The pressure at which CaC2 (I4/mmm) attains a given band gap

For CaC2 (I4/mmm), the aim is a band gap of 1.36 eV, within 0.03 eV, by adjusting the pressure. Each run is calculated with r2SCAN in GPAW 26.7.0. All structures used here had previously been relaxed with PBEsol. Calculations are available only at 0, 2, 4, 6 and 8 GPa.

Starting at 0 GPa, the result is 1.50 eV.

The value from the first run, made at an extreme setting, exceeds the target. With the search thus confined to one side, 2 GPa follows and gives 1.36 eV. This is close enough to the target, and two runs suffice.